**Solution sheet: ionisation energy of films that contain selenium**

The candidates are 11 films that contain selenium. The goal is an ionisation energy of 5.41 eV, within 0.06 eV. We calculate the ionisation energy of one candidate after another, with TPSS in VASP. The geometries used here were relaxed with another method, PBEsol. The table below gives the band gap for each candidate. The values come from earlier calculations.

\begin{tabular}{lrrr}
\hline
candidate & crystal structure & film & band gap (eV) \\
\hline
MgZn3Se2S2(11-20) & P3m1 & 9.8 Å & 2.5 \\
Pb3SeS2(10-10) & P-3m1 & 11.0 Å & 0.9 \\
Pb2SeS(11-20) & P3m1 & 10.4 Å & 0.5 \\
Ag2Se(100) & P2\_12\_12\_1 & 4.5 Å & 1.4 \\
GeSnTeSe(110) & P4mm & 8.9 Å & 0.5 \\
BiSbTe2Se(010) & Cm & 4.3 Å & 1.3 \\
BeCdSeS(11-20) & R3m & 5.8 Å & 2.4 \\
SnPbSeS(11-20) & R3m & 8.4 Å & 1.0 \\
CdSe(110) & zinc blende & 12.9 Å & 1.4 \\
Hf3Se2O4(101) & – & 9 Å, Se at the surface & 1.4 \\
MgZn3SeS3(010) & Cm & 7.8 Å & 2.9 \\
\hline
\end{tabular}

The rule for films that contain selenium is simple. A larger band gap mostly comes with a higher ionisation energy. So band gap guides the search.

The calculation for Pb3SeS2(10-10) comes first. It gives an ionisation energy of 4.79 eV. This is too low, so we need a larger band gap. Ag2Se(100) has 1.4 eV. Its result is 5.45 eV. This crystal fits. The search stops here.